# Search over biaxial strain in the (001) plane for a chosen in-plane stress of SrS (rock salt)

I want to know at which biaxial strain in the (001) plane the in-plane stress of SrS (rock salt) reaches -1.0 GPa, within 0.2 GPa. I answer this with PBE+D3(BJ) calculations in CP2K 2026.2. The available runs cover -1.5, -0.75, +0.75 and +1.5 % and nothing in between.

Starting at +1.5 %, I obtain 1.8 GPa. At this point the value was too high, and it is known that more stretching needs more tensile stress. Following that, I tried -0.75 %, which gave -1.1 GPa. That is within the tolerance, so I ended the search here after two runs. By interpolation between runs, the value would be exactly -1.0 GPa at about -0.672 %.